The biaxial strain in the (001) plane that gives Mg2ZnCdSeS3 (Cm) a chosen density

At what biaxial strain in the (001) plane does the density of Mg2ZnCdSeS3 (Cm) come to 3.711 g/cm³, within a tolerance of 0.005 g/cm³? Calculations with PBEsol+D3(BJ) in VASP are used to find out. Calculations for this entry are available only at -2.4, -1.2, 0, +1.2 and +2.4 %.

At 0 %, the starting point, the calculation yields 3.730 g/cm³. So far the result is too high. It is known that stretching a crystal usually lowers its density, so +1.2 % is the natural next step, and it gives 3.710 g/cm³. This meets the target of 3.711 g/cm³ within the tolerance, and the search is complete.